# Search for the biaxial strain in the (100) plane that gives TiTaNb2C4 (P2/m) the wanted density

Calculations with PBE (GPAW) were used to establish which biaxial strain in the (100) plane brings the density of TiTaNb2C4 (P2/m) to 8.48 g/cm³, with a tolerance of 0.02 g/cm³. Only the settings -1.2, 0, +1.2 and +2.4 % were accessible in the calculations.

The search begins at 0 %, where the result is 8.74 g/cm³.

The value obtained so far is too high. Since stretching a crystal usually lowers its density, the next run uses +2.4 %, which gives 8.47 g/cm³.

With this value inside the tolerance, the search is complete.